# Locating the strain along [001] under uniaxial stress at which AlGa4Sb3AsP (Cm) attains a target volume per atom

At which strain along [001] under uniaxial stress does AlGa4Sb3AsP (Cm) attain a volume per atom of 25.84 Å³ (tolerance 0.05 Å³)? This is addressed with PET-MAD-S 1.6+D3(BJ) calculations performed in UPET. Calculations are available only at the following settings: -3, -1.5, 0, +1.5 and +3 %.

The first run, at +1.5 %, gives 25.58 Å³.

It is known that stretching a crystal usually gives it more volume. As the value so far is too low, the search moves to +3 %, which gives 25.82 Å³. This meets the target of 25.84 Å³ within tolerance, and the search stops.